Matching a required formation energy within crystals of space group R3

Which of 9 crystals of space group R3 has a formation energy of -2.706 eV/atom, within 0.090 eV/atom? We calculate the formation energy one candidate at a time with PBEsol in VASP.

The following table gives the known mean atomic mass of every candidate.

| candidate | mean atomic mass (u) |
|---|---|
| ScGaIn6O12 | 49.8 |
| Mg2TaMoO6 | 42.2 |
| V3NiSi4 | 40.5 |
| AlCo4Ge3 | 60.1 |
| Ru4Si3Pb | 87.0 |
| MnGa3Co3Pb | 81.0 |
| CrSnBi2O6 | 68.5 |
| LiHgAs3O6 | 48.0 |
| Ca2VBO6 | 23.8 |

Guided by earlier results for crystals of space group R3, in which the formation energy is mostly higher where the mean atomic mass is higher, the search proceeds accordingly. For CrSnBi2O6, the first candidate, the formation energy comes out as -1.431 eV/atom. Since the value lies above the target, we choose Mg2TaMoO6, a crystal with a lower mean atomic mass (42.2 u). It returns -2.504 eV/atom. A linear estimate from the last two results places the target near a mean atomic mass of 37.2 u. The closest remaining candidate, V3NiSi4 at 40.5 u, yields -0.503 eV/atom. The result for V3NiSi4 moved away from the target, against the rule of thumb, so mean atomic mass does not account for everything. To lower the result, the search moves to a lower mean atomic mass with Ca2VBO6 (23.8 u), which gives -2.694 eV/atom. After four runs, this crystal is identified as the one sought.